Setting the transverse strain of Cs3RbF4 (Cmmm) through the strain along [100] under uniaxial stress

This workflow searches for the strain along [100] under uniaxial stress that brings the transverse strain of Cs3RbF4 (Cmmm) to -0.22 % (tolerance 0.05 %). Each run is a PBE calculation in GPAW. The workflow supports runs at the following settings only: -1.5, -0.75, +0.75 and +1.5 %.

The first run, at +1.5 %, gives -0.48 %. At this point the result is too low. It is known that a crystal that is stretched in one direction usually shrinks across it, so the search moves to -0.75 %, obtaining 0.23 %.

A linear estimate from the last two results puts the target at roughly +0.68 %, so the next run is at +0.75 %. It gives -0.25 %. This lies within the tolerance, so the search ends.